# Screening crystals that contain samarium for elastic constant C33

Calculations with MACE-MPA-0 in MACE 0.3.16, carried out for one candidate at a time, are used to find which of 11 crystals that contain samarium has an elastic constant C33 of 84 GPa within 4 GPa.

The table below lists the formation energy of each candidate, taken from earlier calculations.

| candidate | structure | formation energy (eV/atom) |
|---|---|---|
| SmFeNiSn2 | I-4m2 | −0.288 |
| LaSm | R-3m | 0.005 |
| SmYCuO4 | I4mm | −2.793 |
| SmAuSi | P4/nmm | −0.660 |
| SmZnSi | P4/nmm | −0.546 |
| SmYAu2Bi4 | P4mm | −0.551 |
| SmY | NiAs type | −0.008 |
| SmGd | NiAs type | −0.006 |
| LaSmCuO4 | I4mm | −2.782 |
| SmNiPtSi2 | I4mm | −0.870 |
| SmHfSi | I4/mmm | −0.592 |

Earlier calculations on crystals that contain samarium indicate that formation energy and elastic constant C33 mostly move in opposite directions: a higher formation energy usually accompanies a lower elastic constant C33. The candidates are chosen accordingly.

The initial calculation, for SmGd, yields 79 GPa. The value lies below the target. The search therefore moves to SmY, with a lower formation energy of −0.008 eV/atom, and obtains 81 GPa. This crystal is therefore the one sought, and the search ends.